Among 12 crystals of space group P-62m, we seek one whose density is 4.9 g/cm³, to within 0.3 g/cm³. Each candidate is calculated in turn with PBE, using VASP. The table below gives the mean atomic mass of every candidate, which is known beforehand.

\begin{tabular}{lr}
\hline
candidate & mean atomic mass (u) \\
\hline
Si5Se & 36.6 \\
AlRu5 & 88.7 \\
Si5S & 28.7 \\
Li5Be & 7.3 \\
Ru5Mo & 100.2 \\
Sb5Se & 114.6 \\
Ti2BN3 & 24.8 \\
Nd3Si2I & 102.6 \\
ZnBe2O3 & 21.9 \\
SiGe3 & 61.5 \\
Tb3YPb & 154.6 \\
Si5O & 26.1 \\
\hline
\end{tabular}

Since earlier results for crystals of space group P-62m show that a higher mean atomic mass mostly accompanies a higher density, we let the mean atomic mass guide the choice.

1. Starting with Si5S, we obtain 3.2 g/cm³.
2. The result falls short of the target. We therefore turn to SiGe3, whose mean atomic mass is higher at 61.5 u, and obtain 4.8 g/cm³.

This meets the requirement, and the search is complete after two runs.